**Density of ReW3 (Immm) as a function of strain along [010] under uniaxial stress**

Calculations with EAM, carried out in LAMMPS, are used to find the strain along [010] under uniaxial stress that brings the density of ReW3 (Immm) to 20.104 g/cm³, within 0.009 g/cm³. The data cover the settings -1.6, -0.8, 0, +0.8 and +1.6 % and no others.

A first calculation at 0 % returns 20.227 g/cm³.

It is known that stretching a crystal usually lowers its density. With the current value too high, the next run uses +0.8 % and yields 20.169 g/cm³.

Drawing a straight line through the two latest results puts the target near +1.70 %. At +1.6 %, the nearest setting, the result is 20.101 g/cm³.

With 20.101 g/cm³ at +1.6 %, the 20.104 g/cm³ target is reached after three runs.

The table below gives every run in the sequence in which it was performed.

```
strain (%)  density (g/cm³)
0                    20.227
0.8                  20.169
1.6                  20.101
```